Calculations with rigid-ion Morse (LAMMPS) were used to establish which biaxial strain in the (110) plane brings the volume per atom of Ba2TiSnO6 (Fm-3m) to 13.55 Å³, with a tolerance of 0.02 Å³. At 0, +0.75, +1.5 and +2.25 %, and at no other setting, runs could be performed.

A value of 13.40 Å³ is obtained in the first run, at 0 %. Given that stretching a crystal usually gives it more volume, and that the value so far is too low, the next setting is +1.5 %. It gives 13.68 Å³.

Next, +0.75 % is chosen as the available setting nearest to +0.80 %, where a straight line through the last two results meets the target. It gives 13.54 Å³. At +0.75 %, the value of 13.54 Å³ agrees with 13.55 Å³ within the tolerance.